### Finding the share of Ga replaced by Al that gives GaAs (zinc blende) a target density

I want the share of Ga replaced by Al at which the density of GaAs (zinc blende) reaches 4.1 g/cm³, within 0.1 g/cm³. I calculate it with r2SCAN in the unnamed plane-wave code. I can only run the calculation at 0, 25, 50, 75 and 100 %.

I start at 50 %. It gives 4.5 g/cm³.

The result is too high. With only one point I do not know which way to move, so I run 75 %: 4.1 g/cm³.

That is within the tolerance, so I stop here.